Which of these 11 crystals of the Cu3Au type reaches a lattice parameter a of 3.96 Å? A miss of up to 0.05 Å is allowed. We compute the lattice parameter a of one candidate after another, using PBE in VASP. We start from the mean atomic mass, which is known for all candidates:

```
candidate  mean atomic mass (u)
La3Al                    110.93
Fe3Pd                     68.49
Zn3Au                     98.28
CoPd3                     94.55
VPd3                      92.55
Fe3Pt                     90.65
YPb3                     177.63
NiW3                     152.55
Fe3Ni                     56.56
Ni3Pt                     92.79
FeAg3                     94.86
```

We use a rule from earlier results for crystals of the Cu3Au type. A higher mean atomic mass usually comes with a larger lattice parameter a. This guides the choice.

Fe3Pt comes first. Its lattice parameter a is 3.74 Å. That is too low. So we pick a crystal with a higher mean atomic mass: Zn3Au, whose mean atomic mass is 98.28 u. It gives 3.96 Å. This crystal meets the target of 3.96 Å. The search is complete.